**Tuning the band gap of BeS (zinc blende) by strain along [001] under uniaxial stress**

Calculations with r2SCAN in the unnamed plane-wave code are used to find the strain along [001] under uniaxial stress at which BeS (zinc blende) attains a band gap of 3.216 eV, to within 0.020 eV. Calculations are available only at the settings -3, -2, -1 and 0 %.

The opening run is made at 0 % and gives 3.589 eV.

The value from the first run, made at the end of the available range, is too high. The search accordingly moves to the settings that remain on one side, beginning with -2 %, which gives 3.344 eV.

By a linear estimate through the last two points, the target lies at about -3.0 %. The next run therefore uses -3 % and gives 3.224 eV.

This satisfies the tolerance, which concludes the search.